**How I found the strain along [001] under uniaxial stress for a chosen maximum zone-centre phonon frequency without LO shift in ZrSiO4 (I4_1/amd)**

The question is at which strain along [001] under uniaxial stress the maximum zone-centre phonon frequency without LO shift of ZrSiO4 (I4_1/amd) reaches 959.22 cm⁻¹, within 1.00 cm⁻¹. I answered it with MACE-MPA-0 calculations in MACE 0.3.16. Keep in mind that I can only compute at -2.25, -1.5, -0.75 and 0 %.

At 0 % the first calculation gives 939.04 cm⁻¹. A run at one limit of the range gave a value that is too low. The search can only move inward from there. Next comes −0.75 %, with a result of 945.48 cm⁻¹. A straight line through the last two runs reaches the target at about −2.35 %. The nearest setting I can use is −2.25 %, which gives 959.27 cm⁻¹. This is close enough to 959.22 cm⁻¹, so no further runs were needed.